**Screening crystals of space group P4mm by maximum atomic spin moment**

Among 13 crystals of space group P4mm, we look for one with a maximum atomic spin moment of 3.01 μB, to within 0.08 μB. Candidates are calculated one after another with PBE in SIESTA. Previous calculations provide the volume per atom of all candidates. They are collected in the following table.

| candidate | volume per atom (Å³) |
|---|---|
| FeNiPtMo | 13.6 |
| MnFeNi3Pt3 | 13.3 |
| Zr2HfCrN4 | 11.5 |
| SrCaFe2Bi4 | 27.9 |
| CrFeNi2 | 11.1 |
| Fe3NiPt | 12.7 |
| CrFeNiPt | 12.6 |
| Fe3CoPt | 12.7 |
| SrCaMn2Bi4 | 29.3 |
| Al3CoNiIr | 12.6 |
| FeNiPtW | 13.7 |
| CoNiCu2 | 11.4 |
| MnZnAlCu | 13.1 |

In earlier results for crystals of space group P4mm, the volume per atom and the maximum atomic spin moment mostly rise together: a larger volume per atom, a larger maximum atomic spin moment. This trend guides the search among the candidates.

We start with CrFeNi2. The result is 2.32 μB. The value is below the target. The next candidate, FeNiPtW, has a larger volume per atom of 13.7 Å³ and yields 2.89 μB. To raise the result, SrCaFe2Bi4 is taken next, with a larger volume per atom of 27.9 Å³. It gives 3.02 μB. The tolerance is met, and the search ends with this crystal.